Task: find the biaxial strain in the (010) plane at which the in-plane stress of NdTaO4 (P2/c) reaches -2.77 GPa, within 0.60 GPa. Calculations use PET-OMat-S in UPET 0.3.1. The available settings are limited to -2, -1, +1 and +2 %, and no runs are possible in between.

At -2 %, the first calculation yields -6.27 GPa. Status: the value is too low. It is known that more stretching needs more tensile stress. Setting -1 % lies on the side this indicates, and its result is -3.04 GPa. The search ends here, since the result is close enough to the target. Total: two runs.